There are 16 crystals of space group Cm to choose from. The aim is a band gap of 2.80 eV, within 0.10 eV. Candidates are calculated one after the other with HSE06@PBE in GPAW 26.7.0. Before these calculations, all structures were relaxed with PBEsol. Below, the candidates appear with their known mean atomic mass.

<table>
<tr><th>candidate</th><th>mean atomic mass (u)</th></tr>
<tr><td>Zn3CdHg2Se6</td><td>98.63</td></tr>
<tr><td>AlGa6InN8</td><td>42.01</td></tr>
<tr><td>Mg3Cd3Te5Se</td><td>93.93</td></tr>
<tr><td>Ga5Sb2AsP2</td><td>72.90</td></tr>
<tr><td>ZrHf5N6O3</td><td>74.38</td></tr>
<tr><td>AlGa5As2P4</td><td>54.11</td></tr>
<tr><td>MgZnHgSe3</td><td>87.86</td></tr>
<tr><td>YGaN2</td><td>46.66</td></tr>
<tr><td>AlSbN2</td><td>44.19</td></tr>
<tr><td>ZnSiO3</td><td>28.29</td></tr>
<tr><td>ZnCd3Te2SeS</td><td>96.11</td></tr>
<tr><td>YGaInN3</td><td>52.58</td></tr>
<tr><td>AlIn2B3N6</td><td>31.09</td></tr>
<tr><td>Mg2Zn2SiGeO8</td><td>29.15</td></tr>
<tr><td>CsLiMoO4</td><td>42.83</td></tr>
<tr><td>AlGa4InAs2P4</td><td>57.87</td></tr>
</table>

The choice is guided by a trend. For crystals of space group Cm, those with a higher mean atomic mass mostly show a smaller band gap.

1. The starting candidate is ZnCd3Te2SeS. The value obtained is 1.34 eV.
2. The value is too low. A lower mean atomic mass is called for, so Ga5Sb2AsP2 comes next (72.90 u). The result is 1.09 eV.
3. The result for Ga5Sb2AsP2 moved away from the target, against the rule of thumb. The mean atomic mass is not all that counts. The search continues. Since we are below the target, the next candidate should have a lower mean atomic mass. We choose AlGa6InN8, whose mean atomic mass is 42.01 u, and get 2.74 eV.

This crystal meets the requirement, and the search ends.